## Choosing the strain along [110] under uniaxial stress for a desired density in AlCo (CsCl type)

The aim of this search is to find the strain along [110] under uniaxial stress at which the density of AlCo (CsCl type) reaches 6.430 g/cm³, within 0.004 g/cm³. The question is answered with EAM calculations in LAMMPS. It should be kept in mind that the runs are restricted to the settings 0, +0.75, +1.5 and +2.25 %.

The first calculation, at 0 %, gives 6.521 g/cm³. Stretching a crystal usually lowers its density, as is known from physics. With the current value too high, this fixes the side on which the next setting lies, and +0.75 % was therefore run. Its result was 6.493 g/cm³. A straight line through the last two results reaches the target at about +2.44 %. The nearest available setting is +2.25 %, which gives 6.431 g/cm³. This is within the tolerance, and the search ends here after three runs.

The table below lists all of the runs described above, in the order in which they were carried out.

\begin{tabular}{lr}
\hline
strain (\%) & density (g/cm³) \\
\hline
0 & 6.521 \\
0.75 & 6.493 \\
2.25 & 6.431 \\
\hline
\end{tabular}